### A search of crystals that contain tantalum for a prescribed mean nearest-neighbour distance

Calculations with MACE-MPA-0 in MACE 0.3.16 are used to find, among 14 crystals that contain tantalum, one with a mean nearest-neighbour distance of 2.58 Å within 0.03 Å. Each calculation treats a single candidate. The table below gives the known mean atomic mass of every candidate.

```
candidate	structure	mean atomic mass (u)
TiTaNbN3	I4mm	60.6
Ta3W3N4	P4mm	115.0
TaNbAl2O8	I-4m2	38.0
TaAlPb2O6	P4/mmm	71.8
LaScTa2S8	Cm	66.9
TaRhWMo	F-43m	140.9
Li2ScTaCo4	R-3m	59.4
Ta5Cr5N12	P321	60.6
YTaN2	P6_3/mmc	74.5
Ta3GeO8	I-42m	62.0
Ta3MoSi2	Fmm2	115.8
TaAl8CuRh2	Cmmm	55.5
Sr2TaFeO6	P4/mmm	50.8
TaRe	Cmmm	183.6
```

Earlier results for crystals that contain tantalum show that those with a higher mean atomic mass mostly have a larger mean nearest-neighbour distance. This guides the choice of the next candidate.

1. The first calculation, for YTaN2, yields a mean nearest-neighbour distance of 2.26 Å.
2. Being below the target, the result points to a crystal with a higher mean atomic mass. For Ta3MoSi2, with 115.8 u, the calculation gives 2.58 Å.

The crystal thus meets the target of 2.58 Å, and no further candidate is examined.